### Strain along [100] under uniaxial stress as a handle on the density of Si3GeSnC3 (Cm)

For Si3GeSnC3 (Cm), the task is to tune the strain along [100] under uniaxial stress until the density is 4.682 g/cm³ to within 0.004 g/cm³. The calculations were done with PET-MAD-S 1.6+D3(BJ) in UPET. Only 0, +1, +2 and +3 % are available as settings for the runs, so intermediate values can't be checked directly.

The first setting tried is 0 %, which gives 4.734 g/cm³.
As the value is too high and stretching a crystal usually lowers its density, the search shifts to +2 %. That run gave 4.680 g/cm³.
Good enough, as it's inside the tolerance, and the search ends there.